# A target density of states near the Fermi level among crystals that contain tungsten

The runs below search 12 crystals that contain tungsten for one with a density of states near the Fermi level of 0.62 states/eV per atom, within 0.02 states/eV per atom. Candidates are taken in turn, and each is calculated with TPSS in VASP. The geometries come from an earlier relaxation with r2SCAN and were kept as they were for the present calculations. The table below gives the mean atomic mass of each candidate, which was already known before the search began.

| candidate | mean atomic mass (u) |
|---|---|
| HfTa2W2C5 (Imm2) | 97 |
| Ba2MgWS6 (Fm-3m) | 68 |
| WMoP3N (Cm) | 64 |
| TiTa2WSi4 (Pmm2) | 88 |
| PdWGe (P4/nmm) | 121 |
| TaRh6W (P4/mmm) | 123 |
| Pd2W3Si4 (C2/m) | 97 |
| TaCu6W (P4/mmm) | 93 |
| PtWMo2 (Amm2) | 143 |
| AlW (P3m1) | 105 |
| Ti2W3Si4 (C2/m) | 84 |
| WMoSi3Ge (Amm2) | 73 |

The choice of candidates followed a trend seen in earlier results for crystals that contain tungsten, where a higher mean atomic mass mostly comes with a higher density of states near the Fermi level.

A first calculation, for TaCu6W, returns 0.57 states/eV per atom.

Since the value lies below the target, the search moves to a higher mean atomic mass and takes Pd2W3Si4 (97 u), which yields 0.59 states/eV per atom.

To bring the value up, the search turns to PdWGe, which has a higher mean atomic mass of 121 u. Its result is 0.61 states/eV per atom.

The search ends with PdWGe, whose value of 0.61 states/eV per atom meets the target after three runs in total.